### Locating the share of Ti replaced by Hf at which TiO2 (rutile) reaches a set band gap

Find the share of Ti replaced by Hf for which the band gap of TiO2 (rutile) is 2.79 eV, to within 0.10 eV. The band gap comes from r2SCAN calculations in the unnamed plane-wave code. The available settings are 0, 25, 50, 75 and 100 %. There are no runs at any other setting.

We start at 100 %. That gives 4.53 eV. We started at one end of the settings and landed too high. So the search continues on the only side left, with 50 %, giving 2.78 eV. That is within the tolerance, so the search stops here. If we interpolate between runs, the value 2.79 eV falls at about 50.3 %.